Which of the crystals of space group C2/m has the wanted band gap

Which of 13 crystals of space group C2/m has a band gap of 2.8 eV, within 0.2 eV? We calculate the band gap with HSE06 in VASP, one candidate at a time. A relaxation with r2SCAN precedes these calculations and supplies the structures. Each candidate comes with a known mean atomic mass, as listed below:

\begin{tabular}{lr}
\hline
candidate & mean atomic mass (u) \\
\hline
ZnPb5Te6 & 155.58 \\
Pb6Te2SeS3 & 139.46 \\
ScInO3 & 41.55 \\
Sc2GaInN4 & 41.31 \\
Al3In5P8 & 56.43 \\
GeO2 & 34.88 \\
MoAs2 & 81.93 \\
Cu3Ag & 74.63 \\
Li2YScS4 & 34.50 \\
Li2ScSbS4 & 38.60 \\
Sc2InN3 & 41.13 \\
Y5Mo2O12 & 43.60 \\
ZrHf2TiO2 & 88.01 \\
\hline
\end{tabular}

Among crystals of space group C2/m, a higher mean atomic mass mostly goes with a smaller band gap, as earlier results show. The search uses this to choose its candidates. We begin with Y5Mo2O12 and obtain 1.3 eV. This is too low, so the next candidate has a lower mean atomic mass: Li2YScS4, with 34.50 u. It gives 2.7 eV. So the search ends here, with the crystal it looks for.